Goal: among 12 crystals of space group C2/m, find one whose band gap is 2.454 eV within 0.200 eV. Method: PBEsol calculations in SIESTA 5.4.2, one candidate after another. The following table gives the mean nearest-neighbour distance of the candidates, taken from earlier calculations.

```
candidate,mean nearest-neighbour distance (Å)
Sc2Ge2O7,1.8261
Sc2Sn2O7,1.9910
Mn2CrTe3,2.7878
Hf3SnO8,2.0772
CsRbLi4Br6,2.7547
Cr2CuS4,2.3049
NbV2Te6,2.6601
LaTaSn2O6,2.0901
LaSc4InN6,2.1987
Sc2Si2O7,1.7187
LaSc6InN8,2.2180
Sn4TeSe2S,2.9690
```

For crystals of space group C2/m, earlier results give a useful rule: when the mean nearest-neighbour distance is larger, the band gap is mostly smaller. The choice below follows this rule.

We start with Cr2CuS4, which gives 0.000 eV. Too low. Following the rule of thumb, we pick Sc2Si2O7, with a smaller mean nearest-neighbour distance of 1.7187 Å. The result is 4.350 eV. Linear estimate: a mean nearest-neighbour distance of about 1.9742 Å. Nearest candidate left: Sc2Sn2O7, with 1.9910 Å. Result: 2.489 eV. This result is within the tolerance, so this is the crystal being sought.